## Finding the right pressure for a target density in TaS2 (R-3m)

My question here is simple: what pressure brings the density of TaS2 (R-3m) to 7.2 g/cm³, give or take 0.1 g/cm³? To find out, I ran rev-vdW-DF2 calculations in Quantum ESPRESSO. I could only run the calculations at 0, 2, 4 and 6 GPa, so the answer has to come from those settings.

I started at 0 GPa and got 6.9 g/cm³. So far the value was too low. It is well established that pressure raises the density, so the next setting to try was 2 GPa, and it gave 7.2 g/cm³. This is within the tolerance, so the search is over.